We seek the strain along [010] under uniaxial stress for which the mean nearest-neighbour distance of Nb3MoN4 (Pmm2) equals 2.211 Å within 0.001 Å. The calculations are done with PBEsol using VASP. Calculations could be carried out at 0, +1.5, +3 and +4.5 % and at no other settings.

Run one is at 0 %, with a result of 2.193 Å. The value obtained so far is too low. Since stretching a crystal usually moves its atoms apart, the search moves to +3 %. This run gives 2.211 Å. This is close enough to the target value of 2.211 Å. The search therefore ends.